For 9 films with (100) faces I look for an ionisation energy of 4.699 eV, allowing 0.060 eV. The ionisation energy is calculated in GPAW with PBEsol, one candidate after another. The following table collects the band gaps of the candidates, taken from earlier calculations.

```
candidate       crystal structure                   film  band gap (eV)
Ba2ZrS4(100)               I4/mmm                  7.4 Å          0.901
Zn3TeSeS(100)                Imm2                  8.1 Å          1.555
Zn2CdSeS2(100)               Imm2                  7.9 Å          1.850
Te8Se(100)                     C2                 14.8 Å          0.505
SiGe(100)                    Iba2        6.8 Å, H-capped          0.494
Ga2SeS(100)                Pmn2_1                  3.7 Å          1.129
ZrO2(100)                       –  8 Å, O at the surface          3.556
Zn2HgSeS2(100)               Imm2                  3.9 Å          2.016
CsCNO(100)                   Pnma                 11.7 Å          4.402
```

I choose candidates with the help of earlier results for films with (100) faces: in these, the band gap and the ionisation energy mostly rise together, so a larger band gap points to a higher ionisation energy.

A first calculation, for Zn2HgSeS2(100), gives an ionisation energy of 5.813 eV. Too high. I therefore pick Te8Se(100), whose band gap is smaller at 0.505 eV, and obtain 4.727 eV. So this is the crystal the search was meant to find.